A worked example: screening crystals that contain selenium by minimum direct gap

We have 12 crystals that contain selenium, and we want to find one with a minimum direct gap of 1.722 eV, within 0.080 eV. The minimum direct gap is calculated with PBE+D3 in Quantum ESPRESSO, one candidate at a time. The atomic positions and cell shapes come from an earlier relaxation with PBE+D3(BJ).

For each candidate, the mean atomic mass is already available. The table below lists it.

```
candidate,structure,mean atomic mass (u)
Ga2SeS,P-6m2,62.62
Ga2TeSe,P-3m1,86.50
Sb4Te3Se3,Pmn2_1,110.68
Bi2Te2Se,R3m,150.43
InSe,P6_3/mmc,96.90
InBiTeSe2,R3m,121.87
SeO2,Pmc2_1,36.99
CaSe2,I4/mmm,66.01
Al2SeS,P-6m2,41.25
Ga2SeS,R3m,62.62
Ga2In2SeS3,P3m1,68.03
SiSe2,Ibam,62.01
```

When we choose among the candidates, a pattern from earlier results helps. In crystals that contain selenium, those with a higher mean atomic mass mostly have a smaller minimum direct gap. We begin the search with Bi2Te2Se. The result is 0.365 eV. Since the value is too low, a crystal with a lower mean atomic mass is chosen next. This is Sb4Te3Se3, with 110.68 u, and it gives 0.448 eV. Too low, so next comes Ga2In2SeS3 with a lower mean atomic mass of 68.03 u, giving 0.760 eV. Too low. So the next pick has a lower mean atomic mass. SeO2, with 36.99 u, gives 3.709 eV. A straight line through the last two results puts the target at a mean atomic mass of about 57.90 u. Of the candidates left, SiSe2 comes nearest, with 62.01 u, and it gives 1.754 eV. This falls within the tolerance, so the search is complete after five runs, and this crystal is our answer.